PtIrGe2 (Pmc2_1): the biaxial strain in the (001) plane is sought at which the strain normal to the plane equals 1.315 % within 0.100 %. Runs use PBEsol in VASP. The available settings are limited to -1.6, -0.8, +0.8 and +1.6 %.

The first run, at +0.8 %, gives -0.593 %. A crystal that is stretched in a plane usually gets thinner across it. With the value too low, the next run uses -1.6 % and gives 1.363 %.

This meets the target of 1.315 % within tolerance, so no further runs are needed. Interpolation between runs puts exactly 1.315 % at about -1.541 %.